This search looks for the biaxial strain in the (001) plane that gives Cu2ZnSnSe4 (I-4) a density of 5.69 g/cm³, with a tolerance of 0.01 g/cm³. All runs use PBEsol in the unnamed code. The available settings are limited to -0.75, 0, +0.75 and +1.5 %.

A first calculation at 0 % yields 5.75 g/cm³.

So far the value was too high. The next setting, +1.5 %, lies on the side indicated by the fact that stretching a crystal usually lowers its density. Its result was 5.69 g/cm³.

This meets the target of 5.69 g/cm³ within the tolerance, and the search stops after two runs.